Which of these 10 crystals that contain hydrogen has a band gap of 4.45 eV, within 0.20 eV? The band gap is calculated with LDA in GPAW, one candidate at a time. All calculations start from structures that had already been relaxed with PBE+D3(BJ).

For every candidate, the mean atomic mass is known in advance. Here it is:

```
candidate         mean atomic mass (u)
AlHO2 (Cmc2_1)                    15.0
NaBH4O4 (P2_1/c)                  10.2
Mg4H2O5 (P-3m1)                   16.3
Na2SnH6O6 (R-3)                   17.8
MgH2O2 (P-3m1)                    11.7
CaLuH2N (P-6m2)                   46.2
LuCuH2F2 (R3m)                    46.4
CaScH2N (P-6m2)                   20.2
ScAuH4 (Cmmm)                     41.0
TaNbH2Se6 (R3)                    75.0
```

In earlier results for crystals that contain hydrogen, the ones with a higher mean atomic mass mostly had a smaller band gap. This serves as a guide for the search. A first calculation for TaNbH2Se6 yields a band gap of 0.00 eV. The value falls short, so the search turns to CaScH2N, whose mean atomic mass is lower at 20.2 u. Its result is 0.48 eV. Since the result is below the target, a crystal with a lower mean atomic mass comes next. MgH2O2, at 11.7 u, gives 4.35 eV. So this is the crystal in question, and the search stops after three runs.